**Locating the biaxial strain in the (001) plane at which Gd2Sn2O7 (Fd-3m) attains a given volume per atom**

The aim was to find the biaxial strain in the (001) plane for which Gd2Sn2O7 (Fd-3m) has a volume per atom of 12.96 Å³, to a tolerance of 0.04 Å³. Calculations were carried out with PET-OMat-S in UPET. Runs are available at -4.5, -3, -1.5 and 0 % and at no other settings.

We began at 0 %, which yielded 13.47 Å³. The next setting, -3 %, was selected on physical grounds: the value so far was too high, and stretching a crystal usually gives it more volume. This run gave 12.94 Å³. With this value inside the tolerance, the search was concluded.